## Finding the right pressure for a target lattice parameter a in PtS (P4_2/mmc)

My question here is simple: what pressure brings the lattice parameter a of PtS (P4_2/mmc) to 3.395 Å, give or take 0.006 Å? To find out, I ran TPSS calculations in VASP. I could only run the calculations at 0, 2.5, 5, 7.5 and 10 GPa, so the answer has to come from those settings.

The first calculation, at 0 GPa, comes out at 3.510 Å.

So far the value was too high. It is well established that pressure usually shortens the lattice parameters, so the next setting to try was 2.5 GPa, and it gave 3.476 Å.

A straight line through the last two runs reaches the target at about 8.5 GPa. The nearest setting available is 7.5 GPa, and it gives 3.412 Å.

The linear estimate from the last two runs is about 8.8 GPa. The nearest setting I can use is 10 GPa, which gives 3.382 Å.

Neither 7.5 GPa nor 10 GPa comes close enough, even though these neighbouring settings bracket the target of 3.395 Å. Of the two, 10 GPa gets nearer, with 3.382 Å. Drawing a straight line between their results, I estimate the target would be reached at about 8.9 GPa.